## Searching crystals of space group P6/mmm that contain silicon for a given density

Which of 14 crystals of space group P6/mmm that contain silicon has a density of 4.911 g/cm³, within 0.300 g/cm³? The density is calculated with PET-OMat-S in UPET 0.3.1, one candidate at a time. For all candidates the mean atomic mass is known in advance:

```
candidate   mean atomic mass (u)
BaNbIr6Si4                   125
CaZrIr6Si4                   116
LaSi2                         65
BaScIr6Si4                   121
CoSi2                         38
LaZn3Si2                      65
SmNi2Si3                      59
MgZrIr6Si4                   115
ZrCo6Si6                      47
FeSi                          42
HfFe6Si6                      52
YCd3Si2                       80
Ru6MoSi6                      67
Ni6MoSi6                      47
```

Among crystals of space group P6/mmm that contain silicon, earlier results show a common trend: the higher the mean atomic mass, the higher the density, in most cases. This trend directs the search. The calculation for HfFe6Si6, the first candidate, gives a density of 7.100 g/cm³. The result is above the target. The next candidate should have a lower mean atomic mass, and CoSi2 (mean atomic mass 38 u) gives 4.983 g/cm³. This matches the target of 4.911 g/cm³ within the tolerance. The crystal sought has been found.